The task is to find the biaxial strain in the (11-20) plane at which MgTe (wurtzite) has a band gap of 2.052 eV, to within 0.010 eV. The calculations use LDA in FLEUR. Before these calculations, the structures had been relaxed with PBE, which is not the method used for the values here. Only 0, +0.8, +1.6 and +2.4 % can be chosen as settings for a run.

At +2.4 %, the starting point, the result is 1.866 eV. With the first run at one end of the range giving too low a value, the search can only continue toward the other end. The next step is +0.8 %, which yields 2.057 eV. This matches the target of 2.052 eV within the tolerance, so the search stops after two runs.